The 12 crystals that contain barium are searched for a Debye temperature of 551 K, within 10 K, by calculating one candidate at a time with SevenNet-l3i5 in SevenNet. Already known for all candidates is the mean atomic mass:

| candidate | mean atomic mass (u) |
|---|---|
| Ba2TaGaO6 (Fm-3m) | 62 |
| Ba3Zr2HfO9 (P4/mmm) | 61 |
| BaNa2CdSb2 (Pmc2_1) | 90 |
| BaSr3Cl4F4 (I4mm) | 51 |
| BaPbSO5 (Cm) | 57 |
| Ba2NbFeO6 (P4/mmm) | 52 |
| Ba2SrZr2Nb2O12 (R-3m) | 49 |
| Ba2CeNbO6 (P4/mmm) | 60 |
| Ba2TiWO6 (P4/mmm) | 60 |
| BaPd4O8 (R-3m) | 53 |
| BaTiSb2 (I4/mmm) | 107 |
| BaPt4O8 (R-3m) | 80 |

Earlier results for crystals that contain barium show that a higher mean atomic mass mostly goes with a lower Debye temperature. This guides the choice among the candidates. The search starts with Ba2TaGaO6, whose Debye temperature comes out as 450 K. Since the value is too low, the search moves to a lower mean atomic mass: Ba2SrZr2Nb2O12 (49 u), giving 550 K. The result is within the tolerance, and this crystal is the one sought.